### Finding the pressure that gives LaAgO3 (cubic perovskite) a target mean nearest-neighbour distance

Which pressure gives LaAgO3 (cubic perovskite) a mean nearest-neighbour distance of 2.1588 Å, to within 0.0030 Å? Runs with rSCAN in VASP settle the question. Only the settings 0, 5, 10 and 15 GPa are available for runs.

The search begins at 0 GPa, which gives 2.1954 Å.
So far the result is too high. We know that pressure usually brings the atoms closer together. This tells us which side to search, and the next run uses 5 GPa, which gives 2.1750 Å.
From a linear estimate, the target lies at about 9.0 GPa. You run the nearest setting, 10 GPa, which gives 2.1571 Å.
This lies within the tolerance, so the search stops.